Using FLEUR with LDA, we calculate the band gap of 10 crystals of space group P-4m2 that contain sulfur one at a time, until one reaches 1.23 eV within 0.05 eV. All crystal structures used here come from an earlier relaxation with PBE. The table below lists the mean atomic mass of each candidate, which is already known.

| candidate | mean atomic mass (u) |
|---|---|
| Zn2TeS | 72.6 |
| Hg2SeS | 128.1 |
| CdHgS2 | 94.3 |
| Hg2TeS | 140.2 |
| Zn2SO | 44.7 |
| Cd2SeS | 84.0 |
| HgPbS2 | 118.0 |
| Zn2SeS | 60.4 |
| Mg2TeS | 52.1 |
| MgHgS2 | 72.3 |

Among crystals of space group P-4m2 that contain sulfur, a higher mean atomic mass has mostly gone with a smaller band gap in earlier results, and the search uses this as a guide.

1. For Hg2SeS, the first candidate, the result is 0.00 eV.
2. Since the result falls short, the next pick has a lower mean atomic mass: Mg2TeS at 52.1 u, yielding 1.49 eV.
3. The linear estimate from the last two results is a mean atomic mass of about 65.4 u. Zn2SeS, with 60.4 u, is nearest among those left and gives 1.23 eV.

That matches the target of 1.23 eV, and the search among crystals stops here.